In this example we wanted to know at which biaxial strain in the (001) plane the volume per atom of Al4FeHgSe8 (F-43m) reached 21.972 Å³, within 0.020 Å³. We answered this with PBEsol calculations in VASP 6.6.1. We restricted ourselves to 0, +0.75, +1.5 and +2.25 %, because no calculations could be carried out at any other setting.

Our first run was at 0 %. It gave 21.745 Å³.

At this point the value was too low. We knew that stretching a crystal usually gives it more volume, so we chose +0.75 % as the next setting, on the side that this pointed to. It gave 21.858 Å³.

A straight line through the last two runs reached the target at about +1.51 %. The nearest setting available was +1.5 %, which gave 21.966 Å³.

Since this was close enough to the target of 21.972 Å³, no further runs were needed.